We look for the pressure at which the density of Si3SnC4 (P-43m) equals 4.691 g/cm³, allowing a tolerance of 0.010 g/cm³. The answer comes from calculations with PET-OMat-S in UPET. Keep in mind that runs exist only for 0, 4, 8 and 12 GPa, so the answer must be one of these settings.

We begin at 0 GPa, where the calculation gives 4.418 g/cm³. Because pressure raises the density, a result that is too low tells us which side to search on. The next run uses 4 GPa and gives 4.513 g/cm³. A straight line through the last two runs reaches the target at about 11.5 GPa. The nearest available setting is 12 GPa, which gives 4.688 g/cm³. The value is within the tolerance, which completes the search after three runs.